**A screen of crystals that contain tin for a chosen longitudinal speed of sound**

The aim was to identify which of 11 crystals that contain tin had a longitudinal speed of sound of 3.431 km/s within 0.100 km/s. Candidates were calculated one after the other with SevenNet-0 in SevenNet 0.13.0. The volume per atom of each candidate, known from earlier calculations, is listed below.

| candidate | volume per atom (Å³) |
|---|---|
| Cu5PdSn2 (Pm) | 14.810 |
| Zr10Al3Sn3 (P-62m) | 22.192 |
| ZrSn3TeS7 (R3m) | 25.213 |
| VSn3TeS7 (R3m) | 24.226 |
| MnCo2Sn3 (Imma) | 18.000 |
| Si2Ge3Sn (I-4m2) | 24.097 |
| HfSiGeSnO8 (Imm2) | 10.689 |
| FeSnBi2O6 (R3) | 13.976 |
| V10Si3Sn3 (P-62m) | 15.187 |
| Cd2SnTe2Se (Imm2) | 28.329 |
| ZnSnTeSe (R3m) | 28.466 |

Among crystals that contain tin, a larger volume per atom had mostly gone with a lower longitudinal speed of sound in earlier results, and this was used to select the next candidate.

The search started with ZnSnTeSe and obtained 3.226 km/s. As the result was too low, ZrSn3TeS7 followed, with a smaller volume per atom of 25.213 Å³. It gave 3.292 km/s. The last two results, joined by a straight line, pointed to a volume per atom of about 18.362 Å³. Among those left, MnCo2Sn3 was closest at 18.000 Å³, and it gave 4.487 km/s. Drawing a straight line through the last two results gave an estimated volume per atom of about 24.374 Å³. The closest remaining candidate was VSn3TeS7, with 24.226 Å³, which gave 3.407 km/s. The search among crystals ended here, as this candidate matched the target within the tolerance.